The aim is the biaxial strain in the (001) plane at which the volume per atom of Cd2SeS (Pmn2_1) comes to 28.04 Å³, within 0.01 Å³. The runs use PBE in VASP 6.6.1. The accessible settings are limited to 0, +0.5, +1 and +1.5 %.

Starting at 0 %, the value is 27.88 Å³.

It is known that stretching a crystal usually gives it more volume. The value so far is too low, so the search continues with +0.5 %, which yields 27.97 Å³.

The linear estimate from the last two runs is about +0.89 %. The closest setting available is +1 %, which gives 28.04 Å³.

At +1 %, the value of 28.04 Å³ meets the target of 28.04 Å³. The search took three runs.